## Searching among crystals of space group P3_221 for a given minimum direct gap

Which of 11 crystals of space group P3_221 has a minimum direct gap of 2.1 eV, to within 0.2 eV? To answer this, the minimum direct gap is calculated for one candidate at a time, with PBEsol in GPAW.

Previous calculations provide the mean nearest-neighbour distance of each candidate, and the table below gathers them together.

| candidate | mean nearest-neighbour distance (Å) |
|---|---|
| SiS2 | 2.15 |
| SiSe2 | 2.31 |
| HgTe | 2.74 |
| AlPO4 | 1.58 |
| S | 2.08 |
| AlSbO4 | 1.78 |
| Se | 2.44 |
| AlAsO4 | 1.71 |
| AlNO4 | 1.44 |
| AlBiO4 | 1.81 |
| HgS | 2.41 |

Since earlier results for crystals of space group P3_221 show the minimum direct gap mostly to be smaller when the mean nearest-neighbour distance is larger, the candidates are chosen with this in mind. For the first candidate, Se, the minimum direct gap comes out at 0.4 eV. Since the value falls short of the target, the next candidate should have a smaller mean nearest-neighbour distance. This is S, at 2.08 Å, which yields 2.1 eV. That matches the target, 2.1 eV, and the search ends here.